Which of 16 crystals that contain lanthanum has a shear modulus of 35 GPa, within 3 GPa? The shear modulus is calculated for one candidate at a time, with SevenNet-0 in SevenNet 0.13.0.

The formation energy of each candidate, known from earlier calculations, is listed in the following table.

| candidate | structure | formation energy (eV/atom) |
|---|---|---|
| SrLa2SnO6 | P2_1/c | -2.735 |
| KLaZr2O6 | P4/mmm | -3.168 |
| La3Au4 | R-3 | -0.870 |
| LiLa3In4 | I4mm | -0.496 |
| KLaO2 | P6_3/mmc | -2.497 |
| LaYNb2O8 | C2 | -3.124 |
| NaLaTi2O6 | P4/mmm | -3.078 |
| LaAl3Hg | I4mm | -0.412 |
| LaCdNiSi | Cmmm | -0.514 |
| CaLa2Cu2O6 | I4/mmm | -2.332 |
| Cs2LiLaI6 | Fm-3m | -1.630 |
| LaAuSi | I4_1md | -0.847 |
| La2SnPbO6 | R-3 | -2.409 |
| LaAl2 | cubic Laves | -0.516 |
| La4Sn3PbO4 | I4mm | -2.214 |
| La2BC3 | Amm2 | -0.157 |

Earlier results for crystals that contain lanthanum show that those with a higher formation energy mostly have a lower shear modulus. This was used to guide the choice of candidates.

First, LaAl2 is calculated, giving a shear modulus of 15 GPa. A crystal with a lower formation energy is required, as the last value is too low. Cs2LiLaI6, whose formation energy is -1.630 eV/atom, yields 5 GPa. The result for Cs2LiLaI6 does not follow the rule of thumb and lies further from the target. Other factors besides the formation energy evidently play a part. The search continues. Since the value is too low, a candidate with a lower formation energy is chosen. LaYNb2O8 (-3.124 eV/atom) gives 37 GPa. The target 35 GPa is thereby met, so this crystal was taken as the one looked for.